A target lattice parameter b of 2.611 Å, with a tolerance of 0.003 Å, is set for FeNiPd2 (P2/m). The required pressure is located by calculations with EAM in LAMMPS. Runs are restricted to 0, 4, 8 and 12 GPa.

A value of 2.646 Å results from the initial run at 4 GPa. The value obtained so far is too high. Since pressure usually shortens the lattice parameters, 8 GPa was run next, and 2.627 Å was obtained.

By linear estimate, the target should be reached at about 11.4 GPa. The next run is therefore made at 12 GPa, which gives 2.609 Å. The tolerance is met, and the search is concluded after three runs.